The task is to pick out, from 11 crystals that contain zirconium, a crystal whose formation energy is -1.440 eV/atom within 0.100 eV/atom. Each candidate is calculated in turn with PBEsol, using CP2K.

The table below lists the mean nearest-neighbour distance for each candidate, taken from earlier calculations.

```
candidate	structure	mean nearest-neighbour distance (Å)
ZrNi6Si6	P6/mmm	2.375
ZrHfSe4	Pc	2.671
Ba2ZrHfO6	Fm-3m	2.254
SrZrCO	P3m1	2.159
ZrHfSe2S2	C2	2.431
ZrMoSi4	P2	2.567
ZrGeO4	Cmmm	1.958
ZrNb2PdSi4	Pm	2.497
ZrV2Si6	C222	2.517
Ca4Zr3HfTe12	P-1	2.923
ZrHf2GeO8	Pmm2	2.004
```

In earlier results for crystals that contain zirconium, the ones with a larger mean nearest-neighbour distance were mostly also the ones with a higher formation energy, and that guided the order of the search.

I started with ZrNi6Si6, which gave -0.643 eV/atom.

The value is too high, so the next choice was SrZrCO, whose mean nearest-neighbour distance is smaller at 2.159 Å. It came out at -1.439 eV/atom.

That matches the target of -1.440 eV/atom within the tolerance, so this is the crystal I was looking for. It took two runs to find it.